Target ionisation energy 5.418 eV, tolerance 0.040 eV, among 11 films that contain aluminium. Calculations one candidate at a time, PBEsol in VASP. Known band gap per candidate, taken from previous calculations:

| candidate | crystal structure | film | band gap (eV) |
|---|---|---|---|
| Al4InSb5(11-20) | R3m | 8.8 Å | 0.67 |
| Sc2AlIn2N5(010) | Imm2 | 4.5 Å | 0.99 |
| AlGaO3(0001) | R-3 | 4.4 Å | 2.83 |
| Al6SbAs3P2(10-10) | P31m | 12.0 Å | 1.49 |
| Al5As3P2(010) | Cm | 5.9 Å | 0.28 |
| ZnAlPS(11-20) | R3m | 9.6 Å | 1.68 |
| AlAgO2(10-10) | P6_3/mmc | 5.0 Å | 1.22 |
| AlInO3(10-10) | P6_3/mmc | 8.5 Å | 1.37 |
| Al2GaAs2P(100) | Imm2 | 7.9 Å | 1.04 |
| AlGa2SbP2(11-20) | P3m1 | 6.0 Å | 0.18 |
| Al2InSb3(100) | Imm2 | 4.4 Å | 1.30 |

For films that contain aluminium, band gap and ionisation energy have mostly risen together in earlier results: a larger band gap, a higher ionisation energy. Candidates are picked accordingly.

1. The first candidate, AlGa2SbP2(11-20), gives 5.127 eV.
2. Being below the target, this result points to a crystal with a larger band gap. Al4InSb5(11-20), whose band gap is 0.67 eV, gives 4.838 eV.
3. Contrary to the expected trend, Al4InSb5(11-20) ends up further from the target. The band gap does not account for everything. A larger band gap should raise the result. Candidate Al6SbAs3P2(10-10) (1.49 eV) gives 5.401 eV.

This crystal meets the target within tolerance, found after three runs. End of search.